### Selecting from crystals of space group Pm by density of states near the Fermi level

The question is which of 9 crystals of space group Pm has a density of states near the Fermi level of 0.58 states/eV per atom, within 0.01 states/eV per atom. The density of states near the Fermi level is calculated for one candidate at a time with LDA in Quantum ESPRESSO. Before these calculations, all structures were relaxed with PBE+D3(BJ). For every candidate, the known mean atomic mass is given in the following table.

```
candidate	mean atomic mass (u)
ZrHfTe2S2	98
TaMoS4	68
HfVSe3S	83
ZrHfTe2Se2	114
NbMoS4	53
HfMoS4	67
TiMoS4	45
ReWS4	83
ZrPtTe2Se2	117
```

Guiding the choice is a trend seen in earlier results for crystals of space group Pm, where a higher mean atomic mass mostly goes with a lower density of states near the Fermi level.

1. For TaMoS4, the first candidate, the density of states near the Fermi level comes out as 0.45 states/eV per atom.
2. This is too low, so a crystal with a lower mean atomic mass is next: TiMoS4, with 45 u. It gives 0.58 states/eV per atom.

Here the search stops, since this crystal meets the target within the tolerance.